# Crystals that contain antimony screened for effective hole mass

The task is to find, among 8 crystals that contain antimony, one with an effective hole mass of 0.7 mₑ, within 0.1 mₑ. Candidates are calculated one by one with RPBE in GPAW 26.7.0. The geometries used here were relaxed with PBE first. The table lists the band gap of each candidate from earlier calculations.

```
candidate   structure  band gap (eV)
Al4GaSb5          I-4          1.042
K3BiSbCl9        P3m1          2.702
Na3BiSbCl9       P3m1          2.576
GaSbSe3            Cc          1.169
Rb3Au3Sb2        R-3m          1.318
BiSbSe3            Cc          0.742
Rb3BiSbCl9       P3m1          2.795
Tl3BiSbCl9       P3m1          2.641
```

We rely on a trend seen in crystals that contain antimony. There, the effective hole mass is mostly larger when the band gap is larger. The trend applies only to crystals that contain antimony.

Tl3BiSbCl9 is calculated first and gives 0.9 mₑ.

The result is above the target, so we pick a crystal with a smaller band gap. This is Na3BiSbCl9, with 2.576 eV. It yields 0.7 mₑ.

Its result meets the target of 0.7 mₑ. This crystal is the answer.